I looked for the strain along [0001] under uniaxial stress at which Mo5Si3 (P6_3/mcm) has a density of 8.23 g/cm³, within 0.01 g/cm³. The runs used r2SCAN in VASP 6.6.1. The calculations can only be done at -3, -2, -1 and 0 %, so those are the values to pick from.

I started at 0 %. That gave 8.11 g/cm³. So far the value is too low. Since stretching a crystal usually lowers its density, the next setting should be -2 %. It gives 8.19 g/cm³.

A straight line through the two latest results hits the target near -3.0 %. The nearest setting is -3 %, and there the result was 8.23 g/cm³. This lies within the tolerance of the target. The search took three runs.

This table sums up the runs above, in order.

| strain (%) | density (g/cm³) |
|---|---|
| 0 | 8.11 |
| -2 | 8.19 |
| -3 | 8.23 |